### Selection of a crystal by bulk modulus from crystals of four elements

Among 8 crystals of four elements, the search looks for a bulk modulus of 141.17 GPa, allowing 5.00 GPa. Each candidate is calculated separately with PBEsol in Quantum ESPRESSO 7.5. The table lists the mean nearest-neighbour distance of every candidate, taken from earlier calculations.

```
candidate          mean nearest-neighbour distance (Å)
Hf2SiGeS2 (P-4m2)                                 2.60
Ta2AlRhO8 (Imm2)                                  1.93
Al3B2As3P2 (R3m)                                  2.19
Sr2GaBiO6 (Fm-3m)                                 2.15
AlHgAsSe (R3m)                                    2.46
GaTlAsP (R3m)                                     2.44
Ca6SiGeO2 (Fm-3m)                                 2.53
Ba2TiMnO6 (Fm-3m)                                 2.11
```

The search is guided by earlier results for crystals of four elements, in which a larger mean nearest-neighbour distance mostly came with a lower bulk modulus.

First, Ba2TiMnO6 is calculated. Result: 181.03 GPa.

Since the value is above the target, the search moves to a larger mean nearest-neighbour distance. Al3B2As3P2, at 2.19 Å, yields 91.97 GPa.

The last two results define a straight line that reaches the target at a mean nearest-neighbour distance of about 2.15 Å. The next candidate, Sr2GaBiO6 (2.15 Å), gives 140.63 GPa.

The crystal meets the criterion, so no further candidate is needed. Total: three runs.